We have 11 crystals that contain lead and want the one whose band gap is 0.60 eV, give or take 0.08 eV. Each candidate is calculated separately with PBEsol in SIESTA. Before these calculations, the structures had been relaxed with a different method, HSE06. Here are the candidates with their mean atomic mass, which is known beforehand.

\begin{tabular}{lrr}
\hline
candidate & structure & mean atomic mass (u) \\
\hline
Cs3RbPb4Br12 & Im-3m & 114 \\
RbPbBr3 & cubic perovskite & 106 \\
CsRb3Pb4Br12 & Im-3m & 109 \\
Ba3PbO4 & Amm2 & 85 \\
Pb5Te3Se2 & R-3m & 158 \\
ScTaPb2O6 & Fm-3m & 74 \\
Ge3PbTe4 & Pm & 117 \\
CaMgPb2P4 & P222\_1 & 75 \\
ScTaPb2O6 & I4/m & 74 \\
Sn2Pb3Se5 & R-3m & 125 \\
BaSnPbO4 & Cmc2\_1 & 75 \\
\hline
\end{tabular}

Among crystals that contain lead, a higher mean atomic mass has mostly gone together with a smaller band gap in earlier results, and we can use that to pick candidates.

Starting with Cs3RbPb4Br12, the result is 1.61 eV.

The result is above the target, so I moved to a crystal with a higher mean atomic mass, namely Pb5Te3Se2 (158 u). That gives 0.58 eV.

So this crystal is the one, found after two runs.